# Locating a desired volume per atom among crystals of space group C2/m

To find a crystal among 11 crystals of space group C2/m with a volume per atom of 11.9 Å³ to within 0.3 Å³, sequential PBE+U calculations were carried out in VASP. The previously known mean atomic mass of the candidates is tabulated below.

| candidate | mean atomic mass (u) |
|---|---|
| CrCuPbO4 | 55.25 |
| V3MnHgO10 | 37.89 |
| Sr2Mn3O5 | 42.00 |
| RbNaNiO2 | 39.83 |
| MgFe3Ge2O8 | 33.22 |
| Sr2MgMn2F10 | 33.29 |
| Mg2Cr3AlO8 | 25.68 |
| Cr2Si2O7 | 24.74 |
| Ba2MnRuO6 | 52.67 |
| Gd3Ni7P4 | 71.89 |
| Li4GdMg8 | 29.19 |

Previous results on crystals of space group C2/m showed the mean atomic mass and the volume per atom mostly rising together, those with a higher mean atomic mass having a larger volume per atom. This guided the search.

The first candidate was CrCuPbO4, with a calculated volume per atom of 14.1 Å³. The result exceeded the target, so a candidate with a lower mean atomic mass was calculated next. For Sr2Mn3O5, with 42.00 u, the result was 14.2 Å³. The result for Sr2Mn3O5 moved away from the target, contrary to the rule of thumb, so the mean atomic mass did not determine the outcome alone. The search continued. As the result was too high, MgFe3Ge2O8 followed, with a lower mean atomic mass of 33.22 u. It gave 11.9 Å³. This crystal was therefore identified as the one sought, and the search ended after three runs.